Problem: find the biaxial strain in the (110) plane for which the calculated volume per atom of Si2Sn (I4/mmm) lies within 0.04 Å³ of 18.14 Å³. Method: PBEsol, in VASP. Only the following settings are available for runs: -2.25, -1.5, -0.75 and 0 %.

A first calculation at 0 % yields 18.87 Å³.

Here stretching a crystal usually gives it more volume. With the value so far too high, that places the next run at −1.5 %, and the result there is 18.37 Å³.

If the value changes linearly, the target lies at about −2.19 %. So we take −2.25 %, the nearest setting, and find 18.16 Å³.

We have reached the target of 18.14 Å³ within the tolerance, which ends the search.

Here is the full list of runs from this exercise, kept in the order of calculation.

| strain (%) | volume per atom (Å³) |
|---|---|
| 0 | 18.87 |
| −1.5 | 18.37 |
| −2.25 | 18.16 |